We search among 14 crystals that contain boron for one with a density of states near the Fermi level of 0.62 states/eV per atom within 0.02 states/eV per atom, computing one candidate at a time with LDA in VASP 6.6.1. The structures come from a prior relaxation with r2SCAN. The candidates and their known mean atomic mass are:

| candidate | mean atomic mass (u) |
|---|---|
| OsRe2B2 (P4/mbm) | 116.85 |
| Hf4TiB5 (Immm) | 81.59 |
| NbB2 (P6/mmm) | 38.18 |
| ZrBeB (P-6m2) | 37.02 |
| MoB (I4_1/amd) | 53.38 |
| Hf3B2 (P4/mbm) | 111.42 |
| CoRe2B2 (P4/mbm) | 90.59 |
| ZrB2 (P6/mmm) | 37.61 |
| LuRu3B2 (P6/mmm) | 83.30 |
| ScBP2 (P-3m1) | 29.43 |
| InBP2 (P-3m1) | 46.89 |
| LaCr2B6 (Immm) | 34.20 |
| InBPN (Pmc2_1) | 42.65 |
| AlB3As2P2 (R3m) | 33.90 |

Earlier results indicate that, among crystals that contain boron, the density of states near the Fermi level is mostly higher when the mean atomic mass is higher. We let this guide the search.

The first candidate is ZrBeB, and its density of states near the Fermi level comes out as 0.39 states/eV per atom. The result lies below the target. We move to a higher mean atomic mass and choose MoB (53.38 u), which yields 0.33 states/eV per atom. The rule of thumb fails for MoB, so more than the mean atomic mass matters here. We go on with the search. Since the result is too low, we go to a higher mean atomic mass: CoRe2B2, at 90.59 u, gives 0.64 states/eV per atom. This crystal matches the target of 0.62 states/eV per atom, and the search stops after three runs.